## Selecting a crystal from crystals of space group P-6m2 by its bulk modulus

Which of 13 crystals of space group P-6m2 has a bulk modulus of 271.2 GPa, within 10.0 GPa? We calculate the bulk modulus one candidate at a time with PET-OMat-S in UPET.

The candidates and their mean nearest-neighbour distances, known from earlier calculations, are listed below.

\begin{tabular}{lr}
\hline
candidate & mean nearest-neighbour distance (Å) \\
\hline
CoCu2Ag & 2.558 \\
Cu2BiSb & 2.658 \\
Ti6GaSn & 2.885 \\
Mn3GaFe3Bi & 2.546 \\
Na3I2Br & 3.173 \\
Co3NiCu3Ag & 2.509 \\
Cr4MoN5 & 2.046 \\
CdNi2Au2Ge & 2.615 \\
VW2N3 & 2.149 \\
FeNiTeSe & 2.550 \\
WMoSb2 & 2.742 \\
NbMnFe4 & 2.466 \\
TaNb2C3 & 2.274 \\
\hline
\end{tabular}

Since earlier results for crystals of space group P-6m2 show a larger mean nearest-neighbour distance mostly accompanying a lower bulk modulus, the search among them relied on this tendency.

We begin with Cr4MoN5, which gives 353.3 GPa. The value exceeds the target, so the next candidate has a larger mean nearest-neighbour distance. This is TaNb2C3, with 2.274 Å, and it gives 268.6 GPa. Its value matches the target of 271.2 GPa within the tolerance, so this crystal is the one the search was looking for.